Here we search among 10 crystals of four elements for an elastic constant C11 of 124.1 GPa. A result within 10.0 GPa counts as a match. We calculate the candidates one after another with MACE-MPA-0 in MACE. Here are the candidates together with their volumes per atom, taken from earlier calculations.

```
candidate            volume per atom (Å³)
Al4Bi2SbAs (P-4m2)                  29.71
ZrHf4C4N (R3m)                      12.48
In4BiSbP2 (R3m)                     31.96
Li16Ta2P8O (R-3)                    15.90
NbMnAlCo (F-43m)                    13.29
La2TiCoS6 (P4/mmm)                  19.79
Na2TiMoO6 (P4/mmm)                  11.97
HfZn2SnO6 (R3)                      11.91
Cu2Au4Pd3Sn3 (P3m1)                 20.38
Ga2CuAgO4 (P-6m2)                   12.01
```

When we choose among the candidates, a pattern from earlier results helps. In crystals of four elements, those with a larger volume per atom mostly have a lower elastic constant C11. The first candidate is ZrHf4C4N. Its elastic constant C11 comes out as 541.3 GPa. The result is above the target. Moving to a larger volume per atom leads to In4BiSbP2, whose volume per atom is 31.96 Å³. The calculation gives 69.0 GPa. A straight line through the last two results puts the target at a volume per atom of about 29.69 Å³. Of the candidates left, Al4Bi2SbAs comes nearest, with 29.71 Å³, and it gives 78.0 GPa. From a straight line through the two most recent results, we aim for a volume per atom of about 18.19 Å³. The nearest candidate left is La2TiCoS6, at 19.79 Å³, and the calculation gives 122.3 GPa. This falls within the tolerance, so the search is complete after four runs, and this crystal is our answer.